I looked for the biaxial strain in the (010) plane at which the mean nearest-neighbour distance of SrZrCo4Ge4 (C2/m) reaches 2.467 Å, within 0.001 Å, by calculating it with SevenNet-l3i5 in SevenNet. Only 0, +0.75, +1.5 and +2.25 % can be used as settings.

The first run, at 0 %, gives 2.452 Å. I found the value to be too low. As stretching a crystal usually moves its atoms apart, the next setting to try was +1.5 %, and it gave 2.462 Å. A straight line through the last two runs reaches the target at about +2.25 %. The nearest available setting is +2.25 %, which gives 2.467 Å. The value is within the tolerance, so the search was complete after three runs.